Goal: find the share of Sn replaced by Hf at which the gap between filled and empty levels of SnSe2 (CdI2 type) reaches 0.88 eV, within 0.01 eV. Calculations with r2SCAN+rVV10 in VASP 6.6.1 answer this. Relaxation was done separately, with HSE06+D3, ahead of these calculations. Runs are possible only at 0, 5.56, 11.11 and 16.67 %.

First run at 5.56 % gives 0.91 eV. Too high, with no direction known from one run. Second run at 11.11 %: 0.88 eV. This is within the tolerance, so the search ends.